Which of the crystals of three elements has the wanted effective hole mass

Question: which of these 11 crystals of three elements reaches an effective hole mass of 1.149 mₑ, within 0.070 mₑ? I answer it by calculating candidates one by one with r2SCAN+D3(BJ) in the unnamed code. I took the crystal structures from earlier relaxations with r2SCAN.

For each candidate I already know the minimum direct gap from earlier calculations:

| candidate | minimum direct gap (eV) |
|---|---|
| LaNbS4 (I4_1/a) | 1.6 |
| Y2CdS4 (spinel) | 1.6 |
| HfGeO4 (Pmn2_1) | 2.8 |
| Zn5Te4Se (R3m) | 1.2 |
| LiNbO3 (R3c) | 4.1 |
| CuAsS2 (Pnma) | 0.4 |
| ZrGeO4 (Pmn2_1) | 2.7 |
| Na3V6N11 (P4bm) | 1.4 |
| Al3InO6 (R-3) | 4.7 |
| AlIn6As7 (Cm) | 0.4 |
| LaNbSe4 (I4_1/a) | 1.1 |

Among crystals of three elements, a larger minimum direct gap has mostly gone with a larger effective hole mass in earlier results, and this guides my choice.

I begin with LaNbSe4 and get an effective hole mass of 0.946 mₑ. Since that falls short, I pick LaNbS4, with the larger minimum direct gap of 1.6 eV. Its result is 1.134 mₑ. The result is within the tolerance, so this is the crystal I wanted.